Which of 10 crystals that contain titanium has an elastic constant C11 of 328.4 GPa, within 10.0 GPa? Candidates are calculated one at a time with PET-OMat-S using UPET 0.3.1. Previously calculated values of the formation energy are shown below. Each row is one candidate.

```
candidate            formation energy (eV/atom)
TiNb2CN2 (I4mm)                           −1.06
TiMo3N4 (P-6m2)                           −0.77
TiNbSiC (R3m)                             −0.59
Ti7Nb2 (P-6m2)                             0.04
Ti3Cr2MoN6 (P-6)                          −0.87
ZrTiTa2Co8 (P3m1)                         −0.26
TiNbAl2Ru4 (R-3m)                         −0.69
TiNbWC2 (R3m)                             −0.50
TiCo3Rh3Mo (P4mm)                         −0.30
Ti2NbVCr2N6 (P-3m1)                       −1.06
```

For crystals that contain titanium, earlier data link formation energy and elastic constant C11 in opposite directions. A higher formation energy mostly comes with a lower elastic constant C11. The search follows this link.

The first crystal tried is TiNb2CN2, with an elastic constant C11 of 488.2 GPa. The last result is too high. A higher formation energy should help, so TiNbWC2 (−0.50 eV/atom) is calculated. It gives 426.6 GPa. This lies above the target. Next is ZrTiTa2Co8, whose formation energy is higher, at −0.26 eV/atom. Its result is 322.7 GPa. The search is complete after three runs. This crystal meets the target.